Screening of crystals of space group I-4m2 for density of states near the Fermi level

Among 12 crystals of space group I-4m2, a crystal is sought whose density of states near the Fermi level equals 0.45 states/eV per atom, within 0.01 states/eV per atom. Each candidate is calculated in turn with r2SCAN+rVV10 in VASP. For the relaxation of the structures, which was done first, r2SCAN was used.

Listed below is the mean atomic mass of each candidate, known before the search.

```
candidate  mean atomic mass (u)
PdPtSi                   109.86
SrScSi4                   40.82
In2GeTe4                 116.10
Ge2SnPb2C                115.06
TiWO4                     49.28
Si2Ge2SnC                 55.36
Ta2Ge2SnC                106.31
NiCu2Ag                   73.41
TlAuSe2                  139.82
TlAgTe2                  141.86
In2GeS4                   61.50
GaSb                      95.74
```

Earlier results for crystals of space group I-4m2 show that those with a higher mean atomic mass mostly have a higher density of states near the Fermi level, and this guides the choice.

The first candidate is TiWO4, with a calculated density of states near the Fermi level of 0.31 states/eV per atom. Since the result falls short of the target, the next candidate is NiCu2Ag, with a higher mean atomic mass of 73.41 u. Its result is 0.45 states/eV per atom. In total two runs were needed to find the crystal that was looked for.